For Mg (hcp), which pressure gives a maximum zone-centre phonon frequency without LO shift of 306 cm⁻¹ within 6 cm⁻¹? Calculations with SCAN in VASP 6.6.1 decide. Restriction: the setting is limited to 0, 2, 4 and 8 GPa.

At 4 GPa, the first run gives 292 cm⁻¹. The result falls short of the target. To find the direction, a second run is made at 0 GPa, giving 252 cm⁻¹. Going the other way, to 8 GPa: 324 cm⁻¹. No setting meets the target. The neighbouring settings 4 GPa and 8 GPa give results on either side of 306 cm⁻¹, but neither lies within the tolerance. The closer is 4 GPa, with 292 cm⁻¹. Linear interpolation between the two results reaches the target at about 5.8 GPa.